How to find the pressure that gives ReWO6 (P4/mmm) a wanted volume per atom

At which pressure does the volume per atom of ReWO6 (P4/mmm) reach 13.079 Å³, within 0.030 Å³? We answer this with calculations using PET-MAD-S 1.6 in UPET. Runs are available at 0, 3, 6, 9 and 12 GPa and at no other settings.

Our starting point is 0 GPa, which gives 13.407 Å³. Our current value is too high. Because pressure lowers the volume per atom, the next run uses 6 GPa, and the result is 13.089 Å³. This result is close enough to the target, so the search stops after two runs.